Calculations with PET-OMat-S in UPET were made for one candidate after another, to find among 11 crystals of space group C2/m one with a transverse speed of sound of 2.77 km/s within 0.07 km/s. Earlier calculations had already given the volume per atom of every candidate. These values were as follows.

| candidate | volume per atom (Å³) |
|---|---|
| In2NiCu | 18.19 |
| Al8Ge3C3 | 16.27 |
| Al8Si3C3 | 15.82 |
| Ta2W2Mo3 | 16.50 |
| Ni3Pd2 | 12.72 |
| Nb2Mo3 | 16.69 |
| Al8Sn3C3 | 17.98 |
| TaIr5 | 14.99 |
| ScAl2In2N5 | 10.95 |
| Co2NiS4 | 14.10 |
| Ti2Ta3C5 | 10.85 |

Earlier results for crystals of space group C2/m had shown that those with a larger volume per atom mostly had a lower transverse speed of sound. This guided the choice of candidates.

The search started with In2NiCu, for which the result was 2.12 km/s.

A result that low called for a smaller volume per atom. The next candidate, Al8Ge3C3, with a volume per atom of 16.27 Å³, gave 3.02 km/s.

A linear estimate through the last two results suggested a volume per atom near 16.80 Å³. The nearest remaining candidate, Nb2Mo3 at 16.69 Å³, yielded 2.77 km/s.

This was the crystal that had been looked for, and the search ended.